Search among 10 films that contain phosphorus for an ionisation energy of 6.93 eV, within 0.05 eV. Each ionisation energy is calculated separately, with HSE06@PBE in GPAW. The crystal structures were relaxed beforehand with a different method, PBE. Each candidate has a known band gap from earlier work. The values are these:

```
candidate       crystal structure                    film  band gap (eV)
LiPN2(110)                  I-42d                   6.4 Å          4.468
In2AsP(110)                     –  8 Å, As at the surface          1.644
GaInAsP(11-20)               P3m1                   8.3 Å          1.964
Al2AsP(11-20)                 R3m                   6.0 Å          1.014
MgGeP2(110)                 I-42d                   4.1 Å          2.055
Ga2AsP(11-20)                P3m1                   7.9 Å          2.179
In3AsP2(100)                I-4m2                   6.4 Å          1.180
AgPS3(110)                   C2/m                  11.3 Å          2.662
K3P(0001)                P6_3/mmc                  20.3 Å          0.802
ZnGeP2(110)                 I-42d                   7.8 Å          1.373
```

For films that contain phosphorus, a larger band gap mostly goes with a higher ionisation energy. We use this to pick the next candidate.

For GaInAsP(11-20), the first candidate, the calculation gives 5.63 eV. The last result is too low. So a crystal with a larger band gap is next: AgPS3(110), with 2.662 eV. It gives 6.53 eV. The result is below the target. So the next pick is LiPN2(110), with a larger band gap of 4.468 eV. It gives 6.90 eV. This is the crystal that was sought.